**Adjustment of biaxial strain in the (010) plane to a target mean nearest-neighbour distance in ZrTi2N3 (C2/m)**

This section determines, by calculation with r2SCAN in VASP 6.6.1, the biaxial strain in the (010) plane that gives ZrTi2N3 (C2/m) a mean nearest-neighbour distance of 2.1209 Å to within 0.0040 Å. At settings other than -2.4, -1.2, 0, +1.2 and +2.4 %, no runs could be done.

Starting at 0 %, one obtains 2.1319 Å.

It is known that stretching a crystal usually moves its atoms apart. With the current value too high, the search therefore moves to -2.4 %, where the result is 2.0951 Å.

A linear estimate from the last two results places the target near -0.7 %. The run is made at -1.2 %, the closest available setting, and yields 2.1142 Å.

Between the adjacent settings -1.2 % and 0 % the result passes the target of 2.1209 Å without either value lying within the tolerance. The nearest result is that of -1.2 %, 2.1142 Å. Interpolating linearly, the target would be reached at about -0.7 %.